**Crystals of space group I4/mmm: screening by elastic constant C33**

Which of 10 crystals of space group I4/mmm has an elastic constant C33 of 166.10 GPa, within 10.00 GPa? Candidates are calculated one at a time with PBE in GPAW 26.7.0. Known mean nearest-neighbour distances of the candidates, taken from earlier calculations:

```
candidate   mean nearest-neighbour distance (Å)
CsRb3H2Br2                               3.3767
Cd3Br4F2                                 2.4438
Sc2SeO2                                  2.2937
Nb2Mo                                    2.7840
SrC2                                     1.7653
Na                                       3.6370
CsK3I2Br2                                3.4688
K2MgI4                                   3.0860
TaAl3                                    2.7304
Ga3SbS4                                  2.7100
```

Within crystals of space group I4/mmm, earlier results mostly pair a larger mean nearest-neighbour distance with a lower elastic constant C33. The selection follows this.

The search starts with Cd3Br4F2, whose elastic constant C33 comes out at 82.14 GPa.

With the value too low, SrC2 comes next for its smaller mean nearest-neighbour distance of 1.7653 Å, and it gives 177.08 GPa.

Too high. Next is Sc2SeO2, which has a larger mean nearest-neighbour distance (2.2937 Å), giving 171.73 GPa.

Found it. This crystal meets the tolerance after three runs.